# Finding the biaxial strain in the (10-10) plane that gives IrRu (WC type) a set Fermi velocity

Which biaxial strain in the (10-10) plane gives IrRu (WC type) a Fermi velocity of 5.890 ×10⁵ m/s, within 0.020 ×10⁵ m/s? Runs with SCAN in VASP 6.6.1 settle it. All crystal structures had been relaxed with PBEsol before these calculations. Runs can be done only at -1, -0.5, 0, +0.5 and +1 %.

A first calculation at -0.5 % yields 6.095 ×10⁵ m/s. Too high. With a single point the direction is unknown, so we try -1 %, which gives 6.161 ×10⁵ m/s. A straight line through the last two results points to roughly +1.05 %. We take +1 %, the nearest setting available, and get 5.832 ×10⁵ m/s. A straight line through the last two runs reaches the target near +0.65 %. The nearest available setting is +0.5 %, which gives 5.924 ×10⁵ m/s. No setting reaches the target 5.890 ×10⁵ m/s within the tolerance. The target lies between the results for the neighbouring settings +0.5 % and +1 %, and the closer one is +0.5 % with 5.924 ×10⁵ m/s. Linear interpolation puts the target at about +0.68 %.